The formation energy of Y4S3O3 (Pm) as a function of share of Y replaced by Lu

Using VASP with PBEsol, we search for the share of Y replaced by Lu giving Y4S3O3 (Pm) a formation energy of -2.82 eV/atom, within 0.01 eV/atom. Only the settings 0, 25, 50, 75 and 100 % are available for runs.

At 0 %, the first result is -2.87 eV/atom.

Starting from an extreme setting left just one direction open once the first value proved too low. Next in line is 25 %, which yields -2.84 eV/atom.

Next, a linear estimate: about 42 %. The nearest available setting is 50 %, and it gives -2.82 eV/atom.

The target of -2.82 eV/atom is thus met within the tolerance after three runs.